Finding the pressure at which AuO2F6 (P-1) reaches a set lattice parameter a

Question: which pressure gives AuO2F6 (P-1) a lattice parameter a of 4.702 Å, within 0.010 Å? It is answered by runs with rev-vdW-DF2 in VASP. At settings other than 0, 2, 4 and 8 GPa, no runs are possible.

At 0 GPa, the first run gives 4.806 Å.

Next step: 2 GPa, chosen because the value is too high and pressure usually shortens the lattice parameters. This run gives 4.703 Å.

The search therefore ends here, after two runs, with a result close enough to 4.702 Å.